For Al4GaP5 (Cm), the biaxial strain in the (001) plane is sought at which the density equals 2.551 g/cm³ to within 0.006 g/cm³. The runs use GFN1-xTB in tblite. Calculations can be done at -2, -1, 0, +1 and +2 % and at no other setting.

Starting at +1 %, the result is 2.524 g/cm³. It is known that stretching a crystal usually lowers its density. With the current value too low, the search continues at -1 %, which yields 2.584 g/cm³. A straight line through the last two runs reaches the target at about +0.1 %. The nearest setting available is 0 %, which gives 2.554 g/cm³. With this value the target of 2.551 g/cm³ is met, and no further run is needed.

For reference, the runs are listed below in the sequence in which they were performed.

```
strain (%)  density (g/cm³)
1                     2.524
-1                    2.584
0                     2.554
```